### TiCu (P4/nmm): finding the biaxial strain in the (001) plane that gives the wanted Fermi velocity

At which biaxial strain in the (001) plane does the Fermi velocity of TiCu (P4/nmm) come to 3.81 ×10⁵ m/s, within 0.01 ×10⁵ m/s? We run PBEsol calculations in VASP to find out. We restrict the search to 0, +0.75, +1.5 and +2.25 %, since the setup allows runs at these settings only.

The first result is 3.93 ×10⁵ m/s, at 0 %. At the outermost setting the first run gives a value that is too high. The remaining candidates all lie on one side, and the next run, with +0.75 %, gives 3.86 ×10⁵ m/s. By a linear estimate, the target lies at about +1.29 %. The run at +1.5 %, the nearest available setting, gives 3.81 ×10⁵ m/s. That meets the tolerance, and the search for 3.81 ×10⁵ m/s ends here.